**Matching a target band gap within a set of crystals of three elements**

The task is to find, among 11 crystals of three elements, a crystal whose band gap is 1.75 eV within 0.09 eV. We use PBE+D3 in PySCF 2.15.1 and calculate one candidate after the other. The structures used here come from an earlier relaxation with PBE.

For every candidate, the mean atomic mass is known in advance. Here are the values:

| candidate | structure | mean atomic mass (u) |
|---|---|---|
| Al4As3P | Pmm2 | 45 |
| Ag2GeS3 | Cmc2_1 | 64 |
| Si2GeN4 | Imma | 26 |
| In2AsP | P3m1 | 84 |
| Si5GeN8 | R-3m | 23 |
| Ag2CS3 | Cmc2_1 | 54 |
| Al4SbAs3 | P-43m | 57 |
| Si3SnO8 | Immm | 28 |
| Bi2SeO2 | I4/mmm | 106 |
| Cs2SnI6 | Fm-3m | 127 |
| GeSiC2 | P-4m2 | 31 |

Among crystals of three elements, earlier results show the band gap mostly falling as the mean atomic mass rises: a higher mean atomic mass usually means a smaller band gap. This guides the search. Our first run is for Ag2GeS3, which gives 0.36 eV. Since we are below the target, we move to a lower mean atomic mass and try Si2GeN4, with a mean atomic mass of 26 u. This gives 1.81 eV. That meets the target of 1.75 eV within the tolerance, so this is the crystal we wanted.